### Determination of the biaxial strain in the (0001) plane that yields a prescribed in-plane stress in In2Au3 (P-3m1)

At which biaxial strain in the (0001) plane does the in-plane stress of In2Au3 (P-3m1) come to 1.6 GPa, within 0.3 GPa? This is determined below with PBE in VASP. The settings considered here are restricted to -2.4, -1.2, +1.2 and +2.4 %.

The search is begun at -2.4 %, where -2.7 GPa is found. It is known that more stretching needs more tensile stress. With the current value too low, the calculation was therefore repeated at +1.2 %, which yielded 1.7 GPa. The target is thus reached within the tolerance, and the search was completed after two runs.